We look for the biaxial strain in the (0001) plane at which Ca3SiGe5 (R3) has a mean nearest-neighbour distance of 2.6593 Å, within 0.0020 Å, using PBE+D3(BJ) calculations in CP2K 2026.2. Calculations are available only at the following settings: -2.4, -1.6, -0.8 and 0 %.

We start at 0 % and obtain 2.6707 Å. So far the result is too high. It is known that stretching a crystal usually moves its atoms apart. The search therefore continues with -0.8 % and obtains 2.6600 Å. With this value inside the tolerance, no further runs are needed.